**Which of the sodium vacancies has the wanted defect formation energy**

The aim is to find, among 10 sodium vacancies, one whose defect formation energy is 3.132 eV within 0.100 eV. Candidates are done one at a time, with SevenNet-0 in SevenNet. The candidates and their outward shifts of the neighbours from earlier calculations are listed in the table.

| candidate | crystal structure | defect | mean outward shift of neighbours (Å) |
|---|---|---|---|
| Na2NbBiO6 | R3 | Na vacancy (site 1 of 2), cell of 29 atoms | 0.09 |
| Na3InP2O8 | C2/m | Na vacancy (6-fold site), cell of 41 atoms | 0.10 |
| NaAlO2 | R-3m | Na vacancy, +1.2% biaxial strain in the (0001) plane, cell of 27 atoms | 0.05 |
| NaCd3 | Fm-3m | Na vacancy, cell of 31 atoms | −0.38 |
| NaRhO2 | R-3m | Na vacancy, cell of 27 atoms | 0.06 |
| NaScO2 | R-3m | Na vacancy, cell of 27 atoms | 0.07 |
| CsNaH2O2 | Pm | Na vacancy, cell of 47 atoms | 1.25 |
| Na6GeSe | P-6m2 | Na vacancy (11-fold site), cell of 23 atoms | −0.26 |
| Na6BrClO2 | Fm-3m | Na vacancy, cell of 39 atoms | 0.12 |
| Na5ReO6 | C2/m | Na vacancy (site 1 of 3), cell of 35 atoms | 0.07 |

Earlier results for sodium vacancies show that a larger outward shift of the neighbours mostly goes with a higher defect formation energy. This guides the choice among the candidates. The first candidate is the Na vacancy in Na2NbBiO6. Its defect formation energy comes out at 3.921 eV. Since this exceeds the target, the search moves to a smaller outward shift of the neighbours. The Na vacancy in Na6GeSe has −0.26 Å and gives 0.298 eV. A straight line through the last two results puts the target at an outward shift of the neighbours of about 0.01 Å. Of the candidates left, the Na vacancy in NaAlO2 is closest, at 0.05 Å. It gives 2.728 eV. The value is too low. So the next pick is the Na vacancy in NaScO2, whose outward shift of the neighbours is larger, at 0.07 Å. It gives 3.100 eV. This crystal is the one sought. No further candidates need checking.